At what pressure is the mean nearest-neighbour distance of ZrHf3O8 (Cmmm) equal to 2.1820 Å, within 0.0010 Å? We settle this with PBE calculations in VASP. Keep in mind that the runs are limited to 0, 2.5, 5 and 7.5 GPa.

Starting at 0 GPa, we obtain 2.1966 Å.
So far the result is too high. We know that pressure usually brings the atoms closer together. That points us to 5 GPa, and this run gives 2.1826 Å.
This lands close enough to 2.1820 Å, and we stop.